This section describes a search for the pressure that brings the lattice parameter c of Al4GaIn3O12 (R3) to 26.405 Å, with a tolerance of 0.060 Å. All runs use PBEsol in Quantum ESPRESSO 7.5. No setting other than 0, 5, 10 and 20 GPa can be used in a run.

The first run is made at 0 GPa and gives 26.696 Å. So far the result is too high. It is known that pressure usually shortens the lattice parameters. The search is therefore moved to 5 GPa, and 26.374 Å is obtained. This result is accepted as within the tolerance, and the search is concluded.